# Candidates among crystals of space group C2/c with a prescribed maximum zone-centre phonon frequency without LO shift

Sought: a crystal among 10 crystals of space group C2/c whose maximum zone-centre phonon frequency without LO shift is 440 cm⁻¹, within 20 cm⁻¹. The maximum zone-centre phonon frequency without LO shift is obtained with PBEsol in VASP, for one candidate at a time. The following table lists the candidates together with their volume per atom, taken from earlier calculations.

| candidate | volume per atom (Å³) |
|---|---|
| Ag2GeO2 | 15.03 |
| GeO2 | 15.71 |
| Ge2SnO6 | 13.36 |
| KSbS2 | 28.67 |
| In2O3 | 17.57 |
| NiAs2 | 17.06 |
| BaS2 | 28.24 |
| NbAlO4 | 9.39 |
| MgSe2O5 | 13.23 |
| AlInS2 | 23.23 |

In the earlier results for crystals of space group C2/c, the maximum zone-centre phonon frequency without LO shift was mostly lower for crystals whose volume per atom is larger. This trend guided the order in which candidates were examined.

For the first candidate, Ge2SnO6, a value of 936 cm⁻¹ is found. The last value lies above the target. Moving to a larger volume per atom, BaS2 (28.24 Å³) is calculated, and 453 cm⁻¹ is obtained. The target of 440 cm⁻¹ is matched within the tolerance by this crystal, and the search was closed after two runs.